Finding a crystal with a set mean nearest-neighbour distance among crystals that contain lithium

The question was which of 10 crystals that contain lithium has a mean nearest-neighbour distance of 2.88 Å, within 0.04 Å. We calculated the mean nearest-neighbour distance for one candidate at a time with PBE in VASP 6.6.1.

The candidates and their already known mean atomic masses were as follows.

```
candidate   structure  mean atomic mass (u)
Li2Cu2MoS4      I-42m                  40.6
Li2GePbS4        C2/m                  52.7
Li2InPb          Pmmm                  84.0
LiBiS2         P4/mmm                  70.0
LiScAl6         Fm-3m                  26.7
CsLiBr2        P4/nmm                  74.9
LiF          wurtzite                  13.0
Li4PH          I4_1/a                  10.0
BaLiLaTeO6      F-43m                  50.7
Li3SeS2        P4/mmm                  27.3
```

The choice followed earlier results for crystals that contain lithium, in which a higher mean atomic mass was mostly accompanied by a larger mean nearest-neighbour distance.

A first calculation for LiBiS2 gave 2.72 Å. The value was below the target. We moved to a higher mean atomic mass and took Li2InPb (84.0 u), which gave 3.01 Å. A straight line through the last two results put the target at a mean atomic mass of about 77.7 u. The nearest remaining candidate was CsLiBr2 (74.9 u), which gave 2.87 Å. So this was the crystal in question, found after three runs.